This section identifies which of 10 crystals of space group Pm-3m has a maximum zone-centre phonon frequency without LO shift of 362.3 cm⁻¹, within 10.0 cm⁻¹. The maximum zone-centre phonon frequency without LO shift is calculated for one candidate at a time with SevenNet-0 in SevenNet.

The table below lists the candidates together with their known mean atomic mass.

\begin{tabular}{lr}
\hline
candidate & mean atomic mass (u) \\
\hline
Zn4Te3Se & 90.4 \\
TiPd3Si8 & 49.3 \\
LaLu3S4 & 99.0 \\
Lu3PbS4 & 107.5 \\
Sc3TiN4 & 29.8 \\
ZnSn3Te4 & 116.5 \\
Eu3GaO & 108.3 \\
Ca3BiN & 68.6 \\
Co3PbC & 79.2 \\
Mg3ZnO4 & 25.3 \\
\hline
\end{tabular}

For crystals of space group Pm-3m, previous results show a lower maximum zone-centre phonon frequency without LO shift in most cases where the mean atomic mass is higher. This relation directs the search.

The first candidate is Zn4Te3Se, with a maximum zone-centre phonon frequency without LO shift of 133.3 cm⁻¹. The value lies below the target. The search therefore moves to Mg3ZnO4, with a lower mean atomic mass of 25.3 u, and obtains 467.4 cm⁻¹. Following a straight line through the two most recent results leads to a mean atomic mass near 45.8 u. The next candidate is therefore TiPd3Si8, at 49.3 u, giving 245.7 cm⁻¹. Joining the two latest results by a straight line gives a mean atomic mass of roughly 36.7 u for the target. Among those left, Sc3TiN4 (29.8 u) is nearest, and its result is 439.2 cm⁻¹. The search ended without a match. The results so far and the rule that guided the search place the wanted crystal at a mean atomic mass between 29.8 u and 49.3 u, but none of the untried candidates lies in that range. The closest result was that of Sc3TiN4, at 439.2 cm⁻¹.